The biaxial strain in the (001) plane is sought at which the effective hole mass of Li2SiO3 (Cmc2_1) reaches 3.1 mₑ, within 0.1 mₑ. This is answered by calculations with rev-vdW-DF2 in CP2K 2026.2. Available settings: -3.6, -2.4, -1.2 and 0 %. No other settings can be run.

A first run at 0 % gives 2.5 mₑ.

Too low a value was returned by the first run. That run had been made at an extreme setting. For this reason the remaining candidates all lie on one side, and -1.2 % is taken next. The result is 2.6 mₑ.

The step went the right way. It fell short, so -2.4 % is taken next. It gives 2.8 mₑ.

By a linear estimate, about -4.2 % is needed. This is rounded to -3.6 %. There, 3.1 mₑ is obtained.

The target of 3.1 mₑ is therefore reached within the tolerance. The search stops here.